**Search over biaxial strain in the (0001) plane for a set minimum direct gap in BN (P6_3/mmc)**

At what biaxial strain in the (0001) plane does the minimum direct gap of BN (P6_3/mmc) reach 4.73 eV, within 0.02 eV? Calculations with HSE06@PBE in GPAW 26.7.0 answer this. Structures were relaxed beforehand with rev-vdW-DF2. The settings that can be computed are -2.4, -1.2, 0, +1.2 and +2.4 %.

Starting at 0 % gives a value of 4.84 eV. The value is above the target. A second run at −2.4 % is needed to find the direction. It gives 5.05 eV. A linear estimate from the last two runs puts the target near +1.3 %. The run is made at +1.2 %, the closest available setting. The result is 4.74 eV. The result meets the target within the tolerance. No further runs are needed.